I looked for the biaxial strain in the (100) plane that brings the mean nearest-neighbour distance of Al8Cu3Pt (C222) to 2.5258 Å, within 0.0008 Å, using PBEsol in VASP and trying one setting after another. I should add that I can only run the calculations at -3, -2, -1 and 0 % and at nothing in between.

The first setting was −1 %, with a result of 2.5276 Å. The value so far was too high, and since stretching a crystal usually moves its atoms apart, the next setting had to lie on the side that corrects this. I chose −2 %, which gave 2.5238 Å. The search ended without a match. The target of 2.5258 Å lies between the results for the neighbouring settings −2 % and −1 %, but neither comes within the tolerance. −1 % is the closer one, giving 2.5276 Å. Interpolating linearly between the two, the target would be reached at about −1.5 %.